The aim is to find, among 10 crystals that contain aluminium, a crystal whose Young's modulus is 182 GPa to within 1 GPa. Candidates are calculated one after another using GFN1-xTB in tblite.

For each candidate, the mean nearest-neighbour distance has already been calculated. These values are as follows.

```
candidate      structure  mean nearest-neighbour distance (Å)
Al2Ga3InP6            P1                                2.405
Al3Ga3SbAs3P2         Cm                                2.423
AlGa2As3              Pm                                2.449
AlGaInAs3           Fdd2                                2.439
AlGa3InP5            R3m                                2.428
Al4Ga4SbP7            Pm                                2.420
Al2GaAs2P             Cm                                2.397
Al7GaAs4P4          Pmm2                                2.394
Al8GaInP10            Pm                                2.411
AlB3PN3               Cm                                1.584
```

Previous calculations on crystals that contain aluminium show that a lower Young's modulus is mostly found together with a larger mean nearest-neighbour distance. The next candidate is chosen with this in mind. Al2GaAs2P is calculated first. Its Young's modulus is 84 GPa. Since the value falls short of the target, the next candidate has a smaller mean nearest-neighbour distance. This is AlB3PN3 (1.584 Å), which yields 182 GPa. Since the value is sufficiently close to the target of 182 GPa, this is the crystal that was being looked for. The search required two runs.